Calculations with r2SCAN+D3(BJ)-ATM in the unnamed plane-wave code were made, one candidate at a time, to find which of 12 crystals of two elements had an electronic permittivity of 4.156 within 0.100. The structures used here came from an earlier relaxation with r2SCAN.

For each candidate the band gap was known from earlier calculations, as listed in the following table.

```
candidate  structure  band gap (eV)
SiO2          C222_1            6.3
Y2O3           P-3m1            4.7
HfO2          Pca2_1            4.9
Ga2O3           C2/m            3.0
GeSe2          I-42d            2.0
Sc2S3           C2/m            1.4
Ga2O3           R-3c            3.6
SnO2            Pbcn            2.1
ZrO2          P2_1/c            4.2
HfO2            Pbcn            5.3
ZrO2          Pca2_1            4.4
CaCl2           Pnma            5.7
```

Previous results for crystals of two elements indicated that the electronic permittivity mostly fell as the band gap rose, those with a larger band gap having a lower electronic permittivity. The search followed this. The calculation for GeSe2, taken first, gave 6.522. This was too high, so a crystal with a larger band gap came next: Y2O3, whose band gap was 4.7 eV. It gave 4.112. This was the crystal that was sought, and the search stopped after two runs.